Which pressure gives Ir (hcp) a volume per atom of 13.980 Å³, within 0.030 Å³? This is found by calculation, with MEAM in LAMMPS. The available settings are 0, 5, 10, 15 and 20 GPa, and no others.

The search begins at 0 GPa, which gives 14.168 Å³.

So far the result is too high. It is known that pressure lowers the volume per atom. The search therefore moves to 5 GPa, which gives 13.984 Å³.

The result is within the tolerance. The search is complete after two runs.